Our question concerns AlN (wurtzite): what biaxial strain in the (0001) plane brings its minimum direct gap to 4.70 eV, give or take 0.03 eV? To find out, we run r2SCAN calculations in GPAW. Keep in mind that runs are available only at 0, +1, +2 and +3 %, so the answer has to be one of these values.

A first run at 0 % gives a value of 4.93 eV.

Since the first run already sat at an end of the range and came out too high, the search can only move the other way. +2 % gives 4.50 eV.

If we draw a straight line through the two most recent results, it meets the target near +1.1 %. We therefore run at +1 %, the closest setting we can use, and get 4.71 eV.

This result is within the tolerance, which completes the search.